Task: which of 10 films that contain bromine has an electron affinity of 2.9 eV, within 0.1 eV? We calculate the electron affinity with PBEsol in SIESTA, one candidate at a time.

Earlier calculations give the band gap of each candidate. The table lists them.

\begin{tabular}{lrrr}
\hline
candidate & crystal structure & film & band gap (eV) \\
\hline
Si4Br(111) & – & 13 Å, H-capped, Br at the surface & 0.71 \\
Cs2SnI4Br2(110) & Imm2 & 19.8 Å & 0.37 \\
Cs2PtH2Br4(110) & – & 8 Å, H at the surface & 2.43 \\
Cs2PtBr4F2(110) & – & 8 Å, F at the surface & 1.53 \\
RbBrO3(11-20) & R3m & 6.1 Å & 3.93 \\
CuAgBrCl(11-20) & P3m1 & 4.0 Å & 1.90 \\
Cs2TiBr3Cl3(11-20) & R3m & 14.8 Å & 1.68 \\
TlSbPBr(11-20) & R3m & 6.0 Å & 0.81 \\
Cs2SnBrCl5(100) & I4mm & 3.7 Å & 2.76 \\
Sr2MgH5Br(10-10) & – & 9 Å, Br at the surface & 1.95 \\
\hline
\end{tabular}

Which candidate comes next? For films that contain bromine, earlier results help. A larger band gap there mostly means a smaller electron affinity.

The search begins with Si4Br(111), which gives 4.3 eV. Too high. We move to a larger band gap and choose Cs2PtH2Br4(110), whose band gap is 2.43 eV. The result is 2.9 eV. The search ends here, after two runs. This is the crystal we looked for.